We looked for a crystal with an elastic constant C11 of 363.0 GPa, give or take 6.0 GPa, among 14 crystals of space group I-4m2 that contain oxygen. Candidates were calculated one by one with PBEsol in VASP 6.6.1.

From earlier calculations, the candidates have the following values of formation energy:

```
candidate   formation energy (eV/atom)
SnSiO4                          -2.082
Lu2AsPO8                        -2.841
Hf2SiSnO8                       -2.857
ScNbSiGeO8                      -2.702
HfSi2SnO8                       -2.762
LuNbSi2O8                       -3.062
ZrHfO4                          -3.583
LaTaSiGeO8                      -2.658
ScTaGe2O8                       -2.463
TiSi2SnO8                       -2.560
Li2ScInO4                       -2.431
ScTaSi2O8                       -3.063
ZrSi2SnO8                       -2.731
MgZn4O5                         -1.725
```

For crystals of space group I-4m2 that contain oxygen, earlier results point to a rule: a higher formation energy usually means a lower elastic constant C11. That guides the choice of candidates.

We start with HfSi2SnO8, which gives 398.9 GPa.

That is too high, so next comes a crystal with a higher formation energy: ScTaGe2O8, at -2.463 eV/atom. It gives 364.6 GPa.

This crystal is the one we were after, and the search ends.